Using PET-OMAD-S in UPET 0.3.1, we will search for the share of Hf replaced by Sc at which the density of HfN (rock salt) comes to 7.965 g/cm³, allowing a deviation of 0.500 g/cm³. Keep in mind that runs can only be done at the following settings: 0, 33.3, 66.7 and 100 %.

At 33.3 %, the first run comes out at 10.919 g/cm³. Since the result is too high and a single run cannot show the direction, we try 66.7 % next, which gives 7.700 g/cm³. Here the result matches the target of 7.965 g/cm³ within the tolerance, and the search ends. For a finer answer, interpolation between the runs puts exactly 7.965 g/cm³ at roughly 64.0 %.